Among 17 crystals of space group F-43m, the aim was to find one whose elastic constant C44 is 43.10 GPa, give or take 5.00 GPa. Each candidate was calculated in turn with PBE, using GPAW.

Here are the volumes per atom of the candidates, as known from previous calculations:

```
candidate  volume per atom (Å³)
LiMgCdPd                   17.2
Zr5SiN8                    12.8
CsKSnCl6                   31.9
LiMgHgPd                   17.4
TiNiWMo                    14.7
LaMgAlAu                   23.3
Hf5SiN8                    12.6
Al5AuS8                    18.8
SiPbO4                     24.8
LuZnAlPd                   17.6
SiGe5N8                    10.0
CsRbGeF6                   20.2
MnGaFePt                   13.4
CsRbSiF6                   19.4
TaMnAlCo                   13.2
ZnRhIrGe                   14.1
MgZnIn4O8                  13.2
```

Within crystals of space group F-43m, earlier results point to a lower elastic constant C44 for those with a larger volume per atom in most cases, so I used that as a guide. For MnGaFePt, the first candidate, the elastic constant C44 came out as 110.73 GPa. Since the result is above the target, I picked CsRbGeF6, whose volume per atom is larger, at 20.2 Å³. It came out at 7.86 GPa. A linear estimate from the last two points suggests a volume per atom of roughly 17.9 Å³. The closest remaining candidate is LuZnAlPd at 17.6 Å³, which gave 27.91 GPa. A linear estimate based on the last two runs points to a volume per atom of about 15.6 Å³, so I took TiNiWMo, whose volume per atom of 14.7 Å³ is the nearest remaining. It gave 93.98 GPa. Drawing a straight line through the two latest results gives about 16.9 Å³ for the volume per atom. LiMgCdPd, at 17.2 Å³, is the nearest of the remaining crystals, and its result was 46.70 GPa. This crystal fits the target, so no further candidates needed checking.